The question to be answered is at which share of Ge replaced by Ti the formation energy of GeO2 (P3_221) reaches -2.98 eV/atom, within 0.07 eV/atom. It is answered by calculations with PBE in ABINIT 10.8.3. Calculations can be carried out at the following settings only: 0, 33.3, 66.7 and 100 %.

First, the calculation is carried out at 33.3 %. The result is -2.07 eV/atom. The value exceeds the target, but one run does not show which way to go. A further run at 66.7 % is made, and -2.54 eV/atom is obtained.

A straight-line estimate from the last two runs gives approximately 98 %. The nearest possible setting, 100 %, is taken, and a value of -3.01 eV/atom results. The required value, -2.98 eV/atom, is reproduced within the tolerance, and the search is concluded.